Looking through crystals that contain cadmium for a target volume per atom

The question was which of 9 crystals that contain cadmium comes to a volume per atom of 31.639 Å³, within 0.700 Å³. I calculated the volume per atom one candidate at a time with PBEsol in GPAW 26.7.0.

For every candidate the mean atomic mass was already available, as the table below shows.

```
candidate                 mean atomic mass (u)
LiCdAs (half-Heusler)                       65
Cd3SnS4 (Pm-3m)                             73
CdPtH6 (R-3)                                39
CdHgTeSe (Pmm2)                            130
KCdI3 (cubic perovskite)                   106
CdB (P6_3/mmc)                              62
Cd4As2S (P3m1)                              90
Cd2Hg2TeO3 (P4/mmm)                        100
CdPdSi (Fmmm)                               82
```

In earlier results for crystals that contain cadmium, the ones with a higher mean atomic mass mostly have a larger volume per atom too, so I picked candidates with that in mind.

My first choice was CdPdSi, and its volume per atom turned out to be 16.608 Å³.

This was too low, which called for a higher mean atomic mass. I chose CdHgTeSe at 130 u, and the result was 31.301 Å³.

That matches 31.639 Å³, so this crystal is the one the search was after.